Calculations with PBE in Quantum ESPRESSO, made for one candidate at a time, are to find which of 14 films that contain tellurium has an ionisation energy of 5.364 eV, within 0.020 eV.

Earlier calculations give the band gap of each candidate, as listed below.

| candidate | crystal structure | film | band gap (eV) |
|---|---|---|---|
| TeO2(001) | P2_12_12_1 | 13.2 Å | 2.998 |
| GeSnSb2Te5(010) | Cm | 12.4 Å | 0.527 |
| AlCuTe2(110) | I-42d | 10.8 Å | 0.942 |
| CdHg4Te5(100) | I-4m2 | 4.7 Å | 1.291 |
| MgCd2Te3(11-20) | P3m1 | 4.6 Å | 2.214 |
| CuTe2Br(010) | P2_1/c | 7.2 Å | 0.202 |
| Cd6Te5Se(10-10) | P31m | 13.9 Å | 1.207 |
| BeTe(11-20) | wurtzite | 8.0 Å | 2.429 |
| AgInTe2(100) | P-42_1m | 7.3 Å | 0.750 |
| Cd5Te3S2(110) | – | 12 Å, S at the surface | 0.794 |
| Cd7Te2S5(110) | – | 15 Å, Te at the surface | 0.679 |
| ZnTe(11-20) | wurtzite | 8.7 Å | 2.024 |
| HfSiTe4(110) | Cmc2_1 | 3.8 Å | 1.409 |
| Ge2TeS(010) | Cm | 6.1 Å | 0.819 |

The choice of candidates rests on earlier results for films that contain tellurium: in these, a larger band gap usually comes with a higher ionisation energy.

The calculation for the first candidate, Cd7Te2S5(110), yields 4.978 eV. The value falls short of the target, so the search moves to a larger band gap, taking CdHg4Te5(100) (1.291 eV). Its result is 5.150 eV. A linear estimate from the last two results places the target near a band gap of 2.052 eV. The closest remaining candidate is ZnTe(11-20), at 2.024 eV, which yields 5.366 eV. The value matches 5.364 eV within the tolerance, so this is the crystal sought.